Using Quantum ESPRESSO with PBEsol, we calculate the band gap of 12 crystals that contain yttrium, one at a time, looking for a value of 4.62 eV within 0.20 eV.

Earlier calculations give the formation energy of each candidate, as listed in the table below.

```
candidate,structure,formation energy (eV/atom)
Y2Sc5N7,Immm,-1.987
YCl3,P6_3/m,-2.371
YGa2N3,P3m1,-0.756
Y4Mg2Ni2CuAg,Amm2,-0.329
Y2MgGeSb,Pmc2_1,-0.821
YSc2InN4,P2/m,-1.446
Y2AlSi2Sn,C2/m,-0.603
Y2Sc3N5,Immm,-1.971
La2Y2ScAl3O12,P-4,-3.423
LaYAl2O6,R32,-3.397
YScAlN3,Cmmm,-1.551
YAl2Ga4InN8,Pm,-0.778
```

To guide the choice, we rely on earlier results for crystals that contain yttrium: where the formation energy is higher, the band gap is mostly smaller.

We start with YGa2N3. Its band gap is calculated to be 1.31 eV.

To bring the value up, we pick a crystal with a lower formation energy: YCl3, at -2.371 eV/atom. This gives 3.98 eV.

The result is below the target, so we move to a crystal with a lower formation energy. We choose LaYAl2O6 (-3.397 eV/atom), which gives 4.55 eV.

The target of 4.62 eV is met within the tolerance, so this is the crystal we wanted.